Which of the crystals that contain aluminium has the wanted band gap?

Exercise: which of 11 crystals that contain aluminium has a band gap of 2.17 eV, within 0.20 eV? The band gap is calculated with PBE0@PBE in GPAW 26.7.0, one candidate at a time. Structure relaxation was done earlier, with PBEsol.

The table lists the known mean atomic mass of each candidate.

| candidate | structure | mean atomic mass (u) |
|---|---|---|
| Al3Sb2P | I-4m2 | 59 |
| AlBN2 | Cm | 16 |
| YAlSe3 | R-3c | 71 |
| AlInAsP | Pm | 62 |
| AlSbO4 | P3_221 | 35 |
| Al4GaInSb6 | P3m1 | 85 |
| Al3In2As5 | C2 | 69 |
| MgAl4SnN6 | Cm | 28 |
| AlInP2 | R3m | 51 |
| MgAl4CdO8 | F-43m | 27 |
| TaAlO4 | I4_1md | 45 |

Among crystals that contain aluminium, a higher mean atomic mass mostly goes with a smaller band gap. This is known from earlier results, and it guides our choice. The first candidate is TaAlO4. Its band gap comes out as 5.32 eV. Too high. We move to a higher mean atomic mass and choose Al4GaInSb6 (85 u). This gives 1.55 eV. A straight line through the last two results puts the target at a mean atomic mass of about 78 u. Of the crystals left, YAlSe3 comes nearest, with 71 u. It gives 2.23 eV. The search ends here, since this crystal is the one we looked for.